### A search over crystals of space group Amm2 that contain oxygen for a chosen value of bulk modulus

To find a bulk modulus of 123 GPa, within 5 GPa, among 8 crystals of space group Amm2 that contain oxygen, we calculate the bulk modulus of single candidates in turn, with PBE in the unnamed plane-wave code.

For each candidate, the table lists the volume per atom from earlier calculations.

```
candidate   volume per atom (Å³)
Sr2NbBiO6                   23.9
TaAlPb2O6                   12.6
Rb3KHg2O4                   25.1
Rb3KNi2O4                   23.0
MgZr4ZnO10                  13.8
Rb3KNiHgO4                  23.9
Ba2ZrTiO6                   14.4
Ca2NbBiO6                   21.8
```

Among crystals of space group Amm2 that contain oxygen, a larger volume per atom has mostly gone together with a lower bulk modulus in earlier results, and this guides our choice. Starting with Rb3KHg2O4, we obtain 24 GPa. The value lies below the target. Moving to a smaller volume per atom, we calculate Ba2ZrTiO6, whose volume per atom is 14.4 Å³, and get 123 GPa. The search is finished, since this crystal comes close enough to 123 GPa. It took two runs.